### Biaxial strain in the (100) plane as a control on the in-plane stress of ZrO2 (P2_1/c)

This section traces a search for the biaxial strain in the (100) plane at which the in-plane stress of ZrO2 (P2_1/c) equals 4.1 GPa, within 0.6 GPa, based on PET-MAD-S 1.6 calculations performed in UPET 0.3.1. Calculations are available only at the following settings: -1.6, -0.8, +0.8 and +1.6 %.

The search opens with a run at -0.8 %, which gives -3.0 GPa. The current value is too low, and the physics offers a clear guide here: more stretching needs more tensile stress. Following this, the search turns to +1.6 %, where the value is 5.7 GPa. Fitting a straight line to the last two results gives an estimate of about +1.16 %. The nearest available choice is +0.8 %, where the calculation returns 2.9 GPa. It is not possible to reach 4.1 GPa within the tolerance with the available settings. The two neighbouring settings +0.8 % and +1.6 % give results on either side of it, the closer being +0.8 % at 2.9 GPa. Taking a straight line between them, the target would correspond to about +1.14 %.